Among 8 chlorine-doped crystals, we look for one with a substitution energy of 1.5 eV, to within 0.2 eV. Each candidate is calculated in turn with PBEsol, using VASP 6.6.1.

Before choosing, we list the distance to the site's neighbours of each candidate, which earlier calculations have already provided.

```
candidate   crystal structure                                                             defect  mean distance to neighbours (Å)
TaWN2                    Pmm2                                         Cl-doped, cell of 32 atoms                            2.349
CdSn2Te2Se               P3m1                                         Cl-doped, cell of 24 atoms                            3.028
HfTiN2                 P4/mmm  Cl-doped, +2% biaxial strain in the (001) plane, cell of 32 atoms                            2.428
Cd4TeS3                  P3m1                                         Cl-doped, cell of 32 atoms                            2.768
AlF3                     R-3c                                         Cl-doped, cell of 32 atoms                            2.188
ZrHf2TiN4                Pmmm                                         Cl-doped, cell of 32 atoms                            2.467
W3MoO12                  Amm2                                         Cl-doped, cell of 32 atoms                            2.286
Al2CdS4                spinel                                         Cl-doped, cell of 28 atoms                            2.709
```

In earlier results for chlorine-doped crystals, the distance to the site's neighbours and the substitution energy mostly move in opposite directions: a larger distance to the site's neighbours tends to come with a lower substitution energy. This informs which candidate we take.

1. The first candidate is Cl-doped HfTiN2, and its substitution energy comes out as 4.8 eV.
2. Since the value is too high, we pick a candidate with a larger distance to the site's neighbours. That is Cl-doped Cd4TeS3, at 2.768 Å, which yields 0.5 eV.
3. A straight line through the last two results puts the target at a distance to the site's neighbours of about 2.689 Å. Of the remaining candidates, Cl-doped Al2CdS4 comes nearest (2.709 Å), and it gives 1.0 eV.
4. The result falls short of the target. Next comes Cl-doped ZrHf2TiN4, with a smaller distance to the site's neighbours of 2.467 Å, and it gives 4.6 eV.

The search closes here without finding the crystal. From what we have computed, and from the rule that steered us, its distance to the site's neighbours ought to lie between 2.467 Å and 2.709 Å. There is, however, no remaining candidate in that range. Of everything tried, Cl-doped Al2CdS4 came closest, with 1.0 eV.